To find the pressure at which Sr2TiNbO6 (P4/mmm) has a lattice parameter a of 3.97 Å (within 0.01 Å), I ran PBE calculations in Quantum ESPRESSO. Runs are restricted to the following settings: 0, 2, 4 and 8 GPa.

I started at 0 GPa, which gives 4.00 Å.

So far the value is too high. The next setting follows from the fact that pressure usually shortens the lattice parameters, which points to 2 GPa. Its result is 3.99 Å.

Still short of the target, though moving the right way. A run further on at 4 GPa gives 3.97 Å.

That meets the target within the tolerance, and the search ends there.

The runs from the description above, listed in the order they were done:

```
pressure (GPa)  a (Å)
0                4.00
2                3.99
4                3.97
```